## Finding a crystal with a given band gap among crystals of space group Pm

There are 12 crystals of space group Pm to choose from. The aim is a band gap of 1.40 eV, within 0.10 eV. Candidates are calculated one after the other with r2SCAN in GPAW. The structures used here come from an earlier relaxation with PBEsol. The table gives the mean atomic mass of each candidate. These values are known in advance.

```
candidate,mean atomic mass (u)
Cd4SeS3,78.1
Cu3AgPt2,114.8
Ga2In2As3P,78.1
CoPd3Si3Ge,66.9
Hg4Se3S,133.9
ScAl2InN4,33.7
Ga3SbAsP,72.8
Y2GaBN4,39.3
Sc2GaBN4,28.3
Ga3AlN4,36.5
KLaHfTiO6,50.0
TaVS5,56.0
```

Earlier results for crystals of space group Pm show a pattern. Those with a higher mean atomic mass mostly have a smaller band gap. This guides the choice of candidates.

The first candidate is Sc2GaBN4. Its band gap comes out as 2.26 eV. The result lies above the target. We therefore turn to a crystal with a higher mean atomic mass: KLaHfTiO6, at 50.0 u. Its value is 2.75 eV. This result for KLaHfTiO6 runs against the rule of thumb. Other factors besides the mean atomic mass play a part. The search proceeds. We are above the target and go to a higher mean atomic mass: the calculation for Cd4SeS3, with a mean atomic mass of 78.1 u, yields 1.41 eV. The search is complete after three runs. This is the crystal sought.